The target is a minimum direct gap of 1.960 eV for SnSiO4 (Cmmm), with a tolerance of 0.020 eV. We vary the biaxial strain in the (001) plane and compute each setting with TPSS in VASP 6.6.1. We first relax all structures with PBE and then run the calculations on them. The setup permits runs at -1.5, -0.75, 0, +0.75 and +1.5 %. No intermediate or further settings enter the calculation.

We start at +1.5 % and obtain 1.740 eV. The first run uses the outermost setting and returns a value that is too low, so every remaining candidate lies on one side of it. The next run uses +0.75 % and gives 1.845 eV.

From a linear estimate through the last two points, the target lies at about −0.07 %. At the nearest setting, 0 %, we find 1.957 eV. With this result inside the tolerance around the target of 1.960 eV, the search concludes after three runs.